Here the question is which of 14 crystals with the cubic perovskite structure reaches a shear modulus of 79.95 GPa, within 4.00 GPa. The candidates are calculated with MACE-MPA-0 in MACE, one at a time.

The following table shows the mean nearest-neighbour distance of the candidates, as found in earlier calculations.

```
candidate  mean nearest-neighbour distance (Å)
ScInO3                                    2.22
CsPbBr3                                   3.26
BaNbO3                                    2.25
BaTiO3                                    2.18
CsGeBr3                                   3.05
CsSnBr3                                   3.19
YTiO3                                     2.11
NbPbO3                                    2.23
PbTiO3                                    2.15
CsNbO3                                    2.26
TiBiO3                                    2.15
TiSnO3                                    2.14
TaPbO3                                    2.22
KTaO3                                     2.18
```

The choice is guided by earlier results for crystals with the cubic perovskite structure. In these, a larger mean nearest-neighbour distance mostly comes with a lower shear modulus.

For the first candidate, CsGeBr3, the shear modulus is 13.56 GPa. That is too low, so the next candidate should have a smaller mean nearest-neighbour distance: BaNbO3, at 2.25 Å. It gives 71.47 GPa. Joining the last two results with a straight line points to a mean nearest-neighbour distance near 2.13 Å. The closest remaining candidate is TiSnO3, at 2.14 Å, which yields 78.69 GPa. With this result the search ends: this crystal is the one that was looked for.